**Tuning the density of Co2Ni2PdPt (P3m1) through the strain along [0001] under uniaxial stress**

We ask at which strain along [0001] under uniaxial stress the density of Co2Ni2PdPt (P3m1) reaches 12.09 g/cm³ within 0.01 g/cm³, and answer this with PBEsol calculations in the unnamed plane-wave code. We compute this quantity only at -1.6, -0.8, 0, +0.8 and +1.6 %.

A first calculation at 0 % gives 12.20 g/cm³.

With the current value too high, we turn to +0.8 %, because stretching a crystal usually lowers its density. This run yields 12.15 g/cm³.

A linear estimate from the last two runs puts the target near +1.76 %, so we run at +1.6 %, the closest available setting, and obtain 12.09 g/cm³.

With 12.09 g/cm³ at +1.6 %, the result matches the target of 12.09 g/cm³, and the search takes three runs.